For Hg5Se4S (R3m), we search for the strain along [0001] under uniaxial stress that gives a mean nearest-neighbour distance of 2.6511 Å within 0.0005 Å. The runs use PET-MAD-S 1.6 in UPET. Calculations are available only at -2, -1, 0, +1 and +2 %.

At +2 %, the result is 2.6539 Å. So far the value is too high. The next setting is 0 %, chosen because stretching a crystal usually moves its atoms apart. It gives 2.6494 Å. The last two runs suggest, by a straight line, about +0.8 %. The closest setting we can use is +1 %. It yields 2.6513 Å. This is within the tolerance of the target, so the search stops.